## Locating the biaxial strain in its plane at which Sc2TeSe2 (single layer) attains a prescribed minimum direct gap

The question here is at which biaxial strain in its plane the minimum direct gap of Sc2TeSe2 (single layer) reaches 1.82 eV, within 0.01 eV, and calculations with r2SCAN in the unnamed plane-wave code are used to answer it. It should be kept in mind that the available settings are restricted to 0, +1.2, +2.4 and +3.6 %, and no calculation can be performed between or beyond them.

A first calculation at +3.6 % yields 1.85 eV. The search began at an end of the available settings, where the result proved too high. With every remaining option on the opposite side, the natural next step was +1.2 %, and it produced 1.79 eV.

The last two runs, joined by a straight line, suggest that the target is reached at about +2.4 %. We therefore take +2.4 %, the nearest setting, and obtain 1.82 eV. The result falls within the tolerance of the target, and the search is complete after three runs.